Which of 9 films that contain carbon has a minimum direct gap of 0.82 eV, within 0.10 eV? The minimum direct gap is calculated with PBEsol in the unnamed plane-wave code, one candidate at a time. Earlier calculations provide the mean nearest-neighbour distance of every candidate, listed below.

| candidate | crystal structure | film | mean nearest-neighbour distance (Å) |
|---|---|---|---|
| Hf2CN4(10-11) | P-3m1 | 8.5 Å | 1.705 |
| Si2GeC(100) | Pmn2_1 | 6.8 Å | 1.975 |
| Al2TeC(11-20) | R3m | 12.7 Å | 2.106 |
| Si5Ge3C2(010) | Cm | 3.5 Å | 2.027 |
| GePb2C(11-20) | R3m | 4.0 Å | 2.333 |
| SiC(100) | C2/m | 10.0 Å | 1.715 |
| Rb3Sr3C3S2O7F3(11-20) | – | 8 Å, S at the surface | 1.875 |
| Si3Ge2SnC2(11-20) | P3m1 | 7.2 Å | 2.076 |
| WMoSi2C4(11-20) | P3m1 | 4.6 Å | 1.873 |

Earlier results for films that contain carbon show that a larger mean nearest-neighbour distance mostly goes with a smaller minimum direct gap. This guides the choice among the candidates.

1. Starting with Hf2CN4(10-11) gives 2.84 eV.
2. This is too high, so a crystal with a larger mean nearest-neighbour distance comes next: Si3Ge2SnC2(11-20), with 2.076 Å. It gives 0.41 eV.
3. By a straight line through the last two results, the target lies at a mean nearest-neighbour distance of about 2.013 Å. Si5Ge3C2(010) (2.027 Å) is nearest and yields 0.79 eV.

With the result inside the tolerance of the target, this crystal is the one sought. The search took three runs.